**A search of crystals that contain aluminium for a specified band gap**

Using HSE06@PBE in GPAW, we compute the band gap of 15 crystals that contain aluminium one by one until a candidate reaches 0.978 eV within 0.100 eV. All calculations use structures that we first relax with PBEsol. The candidates and their known mean atomic mass are as follows.

| candidate | structure | mean atomic mass (u) |
|---|---|---|
| Al5InAs6 | Cm | 58 |
| Al2Ga3InSb6 | Cm | 92 |
| YAlIn2N4 | Pm | 50 |
| AlGa7As8 | P-4m2 | 70 |
| Al3Ga5N8 | Cm | 34 |
| Al5GaSb5As | Pm | 74 |
| AlIn3N4 | Pm | 53 |
| Al2B3As4P | Cm | 42 |
| Al2SiO5 | Pnnm | 20 |
| Al2GaAs3 | Imm2 | 58 |
| ZnAl2Se4 | I-4 | 62 |
| Al4SbAs3 | P3m1 | 57 |
| Al5In2Sb3AsP3 | Cm | 64 |
| Cs2NaAlH6 | Fm-3m | 32 |
| AlAgO2 | R-3m | 42 |

The choice of candidates follows a trend seen in earlier results for crystals that contain aluminium. In these, a higher mean atomic mass usually comes with a smaller band gap.

Our first calculation, for YAlIn2N4, gives 1.831 eV.

To bring the value down, we move to Al2GaAs3, which has a higher mean atomic mass (58 u). Its result is 2.069 eV.

Contrary to the rule of thumb, Al2GaAs3 takes the value further from the target. The mean atomic mass evidently does not decide the outcome alone, and the search goes on. A higher mean atomic mass should lower the result, so we calculate AlGa7As8, with 70 u, and find 1.399 eV.

A linear estimate from the last two results places the target near a mean atomic mass of 78 u. The nearest remaining candidate, Al5GaSb5As with 74 u, yields 1.033 eV.

With this result inside the tolerance, the search identifies this crystal and concludes after four runs.